### Worked example: the pressure at which TiWO4 (Pmn2_1) reaches a given volume per atom

The task is to find the pressure at which TiWO4 (Pmn2_1) has a volume per atom of 10.59 Å³, within 0.02 Å³. Each trial is a PBEsol calculation in VASP. The settings at which a run can be made are 0, 2, 4, 6 and 8 GPa, and none besides.

At 0 GPa the calculation gives 10.76 Å³.

It is known that pressure lowers the volume per atom. With the present result too high, that points us towards 2 GPa, and the calculation there gives 10.67 Å³.

From a linear estimate, about 3.8 GPa should hit the target. The closest available setting is 4 GPa, and its result is 10.59 Å³.

The value is now close enough to 10.59 Å³, and no further runs are needed.